Question: which biaxial strain in the (001) plane gives LuZn (CsCl type) a density of 9.83 g/cm³, within 0.01 g/cm³? It is answered by runs with r2SCAN in VASP 6.6.1. Results can be obtained for -2.4, -1.6, -0.8 and 0 %, and for no other settings.

Run one is made at -1.6 % and gives 9.75 g/cm³.

The value so far is too low. Since stretching a crystal usually lowers its density, the next setting is -2.4 %, which gives 9.83 g/cm³. Here the result meets the target of 9.83 g/cm³ within the tolerance, and the search is finished.